I want the biaxial strain in the (0001) plane at which the density of ScInN2 (P3m1) reaches 5.23 g/cm³, within 0.01 g/cm³. I calculate it with PBE in VASP. My choice is limited to -3, -2, -1 and 0 %.

I begin with 0 % and get 5.10 g/cm³. Current result: too low. Because stretching a crystal usually lowers its density, the next setting is -1 %. It gives 5.14 g/cm³. A straight line through the last two runs reaches the target at about -3.3 %. The nearest setting available is -3 %, which gives 5.25 g/cm³. Bracketed by -3 % and -1 %. I try -2 %, which lies between, and get 5.19 g/cm³. There is no setting to report. The target sits between the results for the adjacent settings -3 % and -2 %, and neither is close enough. Of the two, -3 % is closer (5.25 g/cm³). On a straight line between them, 5.23 g/cm³ corresponds to about -2.7 %.